We are given 9 single layers. We look for one whose ionisation energy equals 6.05 eV to within 0.10 eV. Each candidate is calculated separately with HSE06 in VASP. The crystal structures were relaxed beforehand with PBE.

Earlier calculations provide one number per candidate, the band gap. The table shows them.

```
candidate,band gap (eV)
AuI,3.13
Mn2CrO6,2.03
Zr2TeSe3,0.88
Zr2Hf2TeSe3S4,1.00
TiS3,1.15
BiI3,3.30
GaCl3,5.34
TiSe2,1.48
Zr3TiS8,1.54
```

Earlier results give us a guide for single layers. The band gap and the ionisation energy mostly rise together in them. So a larger band gap points to a higher ionisation energy. The first candidate is Zr3TiS8. Its ionisation energy comes out as 6.87 eV. This is too high. So we choose a crystal with a smaller band gap: Zr2TeSe3, with 0.88 eV. It gives 6.08 eV. That is close enough to 6.05 eV. This crystal is our answer.